## Ti3Mo (Fm-3m): determination of the biaxial strain in the (001) plane required for a specified Fermi velocity

This memo sets out a search for the biaxial strain in the (001) plane giving Ti3Mo (Fm-3m) a Fermi velocity of 3.113 ×10⁵ m/s within 0.005 ×10⁵ m/s, using PBE calculations in GPAW. The settings that can be calculated are 0, +0.75, +1.5 and +2.25 %. Values in between cannot be run.

The initial run was made at 0 % and gave 3.140 ×10⁵ m/s.

Because the first setting was at the edge of the range and its value was too high, the remaining settings all lie in one direction. +1.5 % follows and returns 3.111 ×10⁵ m/s.

That lies within tolerance, and no further runs are needed.

For exactly 3.113 ×10⁵ m/s, interpolation between the runs gives a setting of about +1.397 %.